The goal is a volume per atom of 23.83 Å³ for Sb2S3 (R-3m), within 0.02 Å³. We change the biaxial strain in the (0001) plane and calculate the volume per atom with PBE+D3(BJ), using VASP. Pick the setting from this list: -1, -0.5, 0, +0.5 and +1 %. Other values cannot be run.

The search starts at 0 %, with a result of 23.60 Å³. The current value is too low. Because stretching a crystal usually gives it more volume, the next setting is +1 %. This run gives 23.83 Å³. The result is within the tolerance. The search is done.